Here is the question. At which strain along [001] under uniaxial stress does the volume per atom of InAs (zinc blende) reach 29.034 Å³, within 0.020 Å³? We answer it with PBE+D3(BJ)+SOC calculations in SIESTA. Nothing between the listed points is computed. The available settings are -2, -1, 0, +1 and +2 %.

At +2 %, the first run gives 29.258 Å³. Right now we are too high. From physics, stretching a crystal usually gives it more volume. So the next run should use +1 %. That run gives 29.180 Å³. Use the last two points for a linear estimate. That gives about -0.9 %. The available setting nearest to it is -1 %, with 29.026 Å³. That result falls inside the tolerance. The search ends here, with three runs in total.